# Matching a target change in volume per atom within a set of gold-doped crystals

The task is to identify, among 13 gold-doped crystals, a crystal whose change in volume per atom equals 0.4 % within 0.1 %. Calculations are performed with PET-OMat-S in UPET 0.3.1 for one candidate at a time. The starting point is the distance to the site's neighbours of the candidates, taken from earlier calculations and given in the following table.

| candidate | crystal structure | defect | mean distance to neighbours (Å) |
|---|---|---|---|
| MoN | P6_3/mmc | Au-doped, cell of 32 atoms | 2.3611 |
| PtSb2 | Pa-3 | Au-doped, cell of 24 atoms | 2.8021 |
| SiC | wurtzite | Au-doped, cell of 72 atoms | 2.1213 |
| LiZn3CdPt3 | P-4m2 | Au-doped, cell of 32 atoms | 2.7999 |
| TaIrSi | Pnma | Au-doped, cell of 24 atoms | 2.5025 |
| ZnGaTlO4 | R3m | Au-doped, cell of 28 atoms | 2.1843 |
| MnNiHO3 | Cmc2_1 | Au-doped, cell of 24 atoms | 2.1860 |
| PtIr | Pmmn | Au-doped, cell of 32 atoms | 2.8084 |
| CdHgTeSe | R3m | Au-doped, cell of 28 atoms | 2.6910 |
| In2FeS4 | spinel | Au-doped, cell of 28 atoms | 2.4899 |
| Pd3Ru3Re2 | C2/m | Au-doped, cell of 32 atoms | 2.7972 |
| SmCu4Ag | F-43m | Au-doped, cell of 24 atoms | 3.0170 |
| Cu2ZnSnS4 | I-4 | Au-doped, cell of 32 atoms | 2.4929 |

The choice of candidate follows a trend seen in earlier results for gold-doped crystals: where the distance to the site's neighbours is larger, the change in volume per atom is mostly smaller.

1. For Au-doped Pd3Ru3Re2, with which the search opens, the result is 0.8 %.
2. Because the last result is too high, we move to Au-doped PtSb2, whose distance to the site's neighbours of 2.8021 Å is larger. The calculation yields 1.5 %.
3. Against the expectation, the value for Au-doped PtSb2 lies further from the target, which shows that the distance to the site's neighbours does not determine the outcome by itself. We proceed with the search. Since the result lies above the target, we turn to a crystal with a larger distance to the site's neighbours, namely Au-doped SmCu4Ag at 3.0170 Å. It gives -0.2 %.
4. Since the result lies below the target, we turn to a crystal with a smaller distance to the site's neighbours, namely Au-doped PtIr at 2.8084 Å. It gives 0.4 %.

The crystal therefore matches the target within the tolerance and is the one the search was looking for.